The aim was a maximum zone-centre phonon frequency without LO shift of 297.5 cm⁻¹ for In2AsP (P-4m2), within 1.0 cm⁻¹, by varying the biaxial strain in the (100) plane. Calculations used LDA in VASP. Only -2, -1, 0, +1 and +2 % are available as settings for the runs.

The first run, at -2 %, gives 317.3 cm⁻¹. The first run, at one end of the range of settings, gave a value above the target. All remaining settings lay on one side of it. We therefore ran -1 % next, which gave 310.9 cm⁻¹. A straight line through the last two runs reaches the target at about +1.1 %. The nearest available setting is +1 %, which gives 297.0 cm⁻¹. The result is close enough to 297.5 cm⁻¹, so no further runs were needed.

All runs described above are collected in the following table, in order.

```
strain (%)  max. phonon at Γ, no LO shift (cm⁻¹)
-2                                         317.3
-1                                         310.9
1                                          297.0
```